## A target volume per atom among crystals that contain sulfur

Using PBE+D3 in SIESTA, we calculate the volume per atom of 12 crystals that contain sulfur one at a time until one lies within 0.5 Å³ of 13.9 Å³. Below, the candidates are listed with their known mean atomic mass.

```json
[
  {"candidate": "Cd5SnSe4S2 (P3m1)", "mean atomic mass (u)": 88},
  {"candidate": "Hg4TeSeS2 (P3m1)", "mean atomic mass (u)": 134},
  {"candidate": "Zn7Se2S5 (I-4m2)", "mean atomic mass (u)": 55},
  {"candidate": "BeS (zinc blende)", "mean atomic mass (u)": 21},
  {"candidate": "Al8Te3Se3S2 (Pm)", "mean atomic mass (u)": 56},
  {"candidate": "Al2S3 (R-3c)", "mean atomic mass (u)": 30},
  {"candidate": "Ga4TeSe2S (P3m1)", "mean atomic mass (u)": 75},
  {"candidate": "MgCd5Se4S2 (P3m1)", "mean atomic mass (u)": 81},
  {"candidate": "Li4CS6O (P31m)", "mean atomic mass (u)": 21},
  {"candidate": "Zn3CdTe2S2 (Cmm2)", "mean atomic mass (u)": 78},
  {"candidate": "Ga4TeSeS2 (P3m1)", "mean atomic mass (u)": 69},
  {"candidate": "Mg2SeS (R3m)", "mean atomic mass (u)": 40}
]
```

For crystals that contain sulfur, earlier results link a higher mean atomic mass to a larger volume per atom in most cases. The choice of candidates follows this rule.

The search begins with Hg4TeSeS2, which gives 29.6 Å³.

This is too high, so the next candidate has a lower mean atomic mass: Mg2SeS, with 40 u. It gives 24.7 Å³.

Since the value is above the target, the next choice is BeS, whose mean atomic mass is lower at 21 u. The result is 14.1 Å³.

The search ends with this crystal, which meets the target after three runs.